At which share of Te replaced by Se does the longitudinal speed of sound of CdTe (zinc blende) come to 3.27 km/s, within a tolerance of 0.02 km/s? To answer this, a series of PBE calculations was run in VASP 6.6.1. Calculations are available only at 0, 25, 50, 75 and 100 %, so the answer can be given only in terms of these settings.

The first setting tried is 100 %, which gives 3.49 km/s. The opening run used a setting at the limit of the range, and its value turned out to be too high. This left only one side of the range open, so the search moved on to 75 %, where the value was 3.39 km/s. Drawing a straight line through the two most recent runs places the target at roughly 45 %, so the next run is made at the nearest available setting, 50 %, and gives 3.27 km/s. This falls within the tolerance around the target of 3.27 km/s, so the search closes after three runs.